### Matching a wanted density within a set of crystals of space group P3m1 that contain phosphorus

The search covered 9 crystals of space group P3m1 that contain phosphorus, and the aim was a density of 4.4 g/cm³, within 0.1 g/cm³. The density was obtained for each candidate in turn with PBEsol in Quantum ESPRESSO 7.5. For every candidate, the mean atomic mass had been known beforehand. The values are given below.

| candidate | mean atomic mass (u) |
|---|---|
| AlGa3Sb2P2 | 67.70 |
| AlPbP | 88.39 |
| ScAl2Ga3P6 | 41.16 |
| Al2GaSbP2 | 51.23 |
| AlGa2AsP2 | 50.55 |
| Ga3AsP2 | 57.67 |
| AlIn2AsP2 | 65.58 |
| Al3AsP2 | 36.30 |
| In3AsP2 | 80.22 |

Earlier results for crystals of space group P3m1 that contain phosphorus had shown that those with a higher mean atomic mass mostly had a higher density, and this guided the choice. A first calculation, for Al2GaSbP2, gave a density of 3.7 g/cm³. As the value was below the target, AlGa3Sb2P2 was calculated next, having a higher mean atomic mass, 67.70 u. It gave 4.7 g/cm³. By a linear estimate through the last two results, the target lay at a mean atomic mass of about 62.76 u. Of those not yet calculated, AlIn2AsP2, at 65.58 u, came closest. It gave 4.4 g/cm³. It was thus the crystal that had been looked for, with a result matching the target of 4.4 g/cm³.